Selection of a crystal by shear modulus from crystals that contain cadmium

Among 15 crystals that contain cadmium, we search for one with a shear modulus of 14 GPa, within 1 GPa. Candidates are calculated one at a time with PET-OMat-S+D3(BJ) in UPET. From earlier calculations, the candidates have the following volumes per atom.

```
candidate	structure	volume per atom (Å³)
Cd4Te3Se	P-43m	33.16
Cd8Te7Se	Pmm2	33.91
ZnGa4CdSe8	C2	24.66
MgZn2CdSe2S2	P3m1	23.21
ZnCd3SeS3	Pmm2	24.48
CdP2	I4_122	21.95
Lu2CdS4	spinel	23.73
CdCu2SiTe4	Ama2	27.44
Zn2Cd2SeS3	Fmm2	22.97
Cd4TeSeS2	I-42m	28.27
ZnCd6S7	I-4m2	24.30
MnCdS2	Cm	23.08
Cd2As3P	C2	24.08
Cd2GeSnP4	P1	23.84
Cd3HgSeS3	P3m1	26.23
```

For crystals that contain cadmium, earlier results show that a larger volume per atom mostly goes with a lower shear modulus, and the choice of candidates follows this.

1. The shear modulus of ZnCd3SeS3, the first candidate, comes out as 19 GPa.
2. The value is above the target. A candidate with a larger volume per atom, Cd4TeSeS2 at 28.27 Å³, gives 14 GPa.

This lies within tolerance, so this crystal is the one sought.